## Finding the share of Ga replaced by Al at which GaN (wurtzite) reaches a target band gap

This search varies the share of Ga replaced by Al for GaN (wurtzite) until its band gap comes within 0.10 eV of 4.11 eV. Each run uses PBE in VASP. Runs are possible only at 0, 16.7, 50, 83.3 and 100 %.

A run at 0 % opens the search with 1.71 eV. The opening run takes an extreme setting. Its value comes out too low, so only the settings on one side stay in play. Next is 16.7 %, which gives 2.09 eV. The change points the right way but falls short. We continue to 83.3 % and get 3.62 eV. The last step helped but did not go far enough. We push on to 100 %, which gives 4.06 eV. The value falls within the tolerance. No further run is needed.